We searched for the pressure that gave HfSeS (P3m1) a minimum direct gap of 1.54 eV, within 0.01 eV. The calculations used PBE+D3(BJ) in GPAW 26.7.0. The answer had to come from runs at 0, 0.5, 1 and 2 GPa. Those were the only settings allowed.

At 0 GPa, the first run gave 1.57 eV. The first run sat at the edge of the available settings, and its value came out too high. That left one side to search. 1 GPa came next and gave 1.53 eV. The result was close enough to the target of 1.54 eV. The search ended after two runs.